### Search over pressure for a target density in ZnTe (P6_3mc)

Task: find the pressure at which the density of ZnTe (P6_3mc) reaches 6.31 g/cm³, within 0.03 g/cm³. Calculations use PBEsol in VASP. Only 0, 2, 4 and 6 GPa are available as settings for the runs.

Starting at 0 GPa, the result is 5.73 g/cm³.

The result so far is too low, and pressure raises the density. On that basis the search continues with 4 GPa, which returns 6.14 g/cm³.

A straight line through the two latest points meets the target near 5.7 GPa, so 6 GPa is chosen. Result: 6.31 g/cm³.

The search ends here, since the result is close enough to the target. Total: three runs.